The biaxial strain in the (001) plane is sought at which the mean nearest-neighbour distance of LaZn2 (Imma) comes to 2.7411 Å, within 0.0010 Å. The mean nearest-neighbour distance is calculated with PBEsol in VASP. Only the settings -0.8, 0, +0.8 and +1.6 % are available for calculation.

First run, at 0 %: 2.7586 Å.

Above the target, with no direction known from a single run. Run 2, at -0.8 %: 2.7703 Å.

The last step went the wrong way, so +0.8 %, on the other side, is next. It gives 2.7504 Å.

The last two runs, joined by a straight line, put the target near +1.55 %. Run at +1.6 %, the closest available: 2.7416 Å.

The target is 2.7411 Å, and this result is within the tolerance. Total: four runs.